Goal: find the biaxial strain in the (001) plane that brings the mean nearest-neighbour distance of SiSn (C2/c) to 2.5100 Å, give or take 0.0009 Å. Method: PBE, code: VASP. Only -1, -0.5, 0, +0.5 and +1 % are available as settings for a run.

A first calculation at 0 % yields 2.5056 Å. The current result is too low. It helps to recall that stretching a crystal usually moves its atoms apart. Following that, we moved to +0.5 %, with a result of 2.5100 Å. The result lies within the tolerance, and we stop the search at this point.